**Finding the biaxial strain in the (11-20) plane that gives CaZn2P2 (P-3m1) a chosen strain normal to the plane**

The task is to find the biaxial strain in the (11-20) plane at which CaZn2P2 (P-3m1) has a strain normal to the plane of 0.4 %. A result within 0.1 % counts. We use PBE+D3 in SIESTA 5.4.2. Runs are possible at -1.5, -0.75, +0.75 and +1.5 %, and at no other setting.

We begin with a run at +1.5 %. It returns -0.9 %.

So far the value is too low. Since a crystal that is stretched in a plane usually gets thinner across it, the search moves to -0.75 %. That run gives 0.4 %. The result lies within the tolerance. The search is over after two runs.